# Matching a target mean nearest-neighbour distance within crystals of three elements

We search 11 crystals of three elements for one with a mean nearest-neighbour distance of 2.6016 Å, within 0.0300 Å, and calculate the mean nearest-neighbour distance with PET-OMat-S in UPET for one candidate at a time.

The table below lists the mean atomic mass of each candidate, which is already known.

\begin{tabular}{lr}
\hline
candidate & mean atomic mass (u) \\
\hline
Al4PN3 (R3m) & 22.62 \\
HgCdSe2 (Pmn2\_1) & 117.74 \\
In3BSb4 (Pm) & 105.29 \\
Mg2CdO3 (I-4m2) & 34.84 \\
Al5Co2Ni3 (Cmmm) & 42.89 \\
Pd4Pt2Si3 (Amm2) & 100.01 \\
HgIr3N (Pm-3m) & 158.25 \\
Si4GeC3 (Cm) & 27.63 \\
Ti3Ni4Si (Pm) & 50.81 \\
RuMoN2 (R-3m) & 56.26 \\
Al3InP4 (Pm-3m) & 39.96 \\
\hline
\end{tabular}

Earlier results for crystals of three elements show that those with a higher mean atomic mass mostly have a larger mean nearest-neighbour distance, and this guides the choice.

The first candidate is Pd4Pt2Si3, and its mean nearest-neighbour distance comes out at 2.4562 Å.

The result is too low, so we move to a crystal with a higher mean atomic mass: HgCdSe2, with 117.74 u. It gives 2.6964 Å.

By linear estimate from the last two results, the target lies near a mean atomic mass of 110.74 u. The closest remaining candidate, In3BSb4 at 105.29 u, gives 2.5893 Å.

This is the crystal in question, and the search ends after three runs.